Goal: find the biaxial strain in the (11-20) plane at which the minimum optical phonon frequency of RbYS2 (R-3m) reaches 76.1 cm⁻¹, within 0.7 cm⁻¹. Calculated with PET-OMAD-S in UPET. The available settings are -2, -1, 0, +1 and +2 %. Nothing in between can be run.

At -2 % the value is 81.9 cm⁻¹. The first run used the setting at one end of the range. Its value was too high. Only settings on one side are left, so -1 % is next. It gives 79.3 cm⁻¹. From a straight line through the last two results: about +0.2 %. Nearest setting, 0 %, gives 76.0 cm⁻¹. The result is within the tolerance. The search is finished after three runs.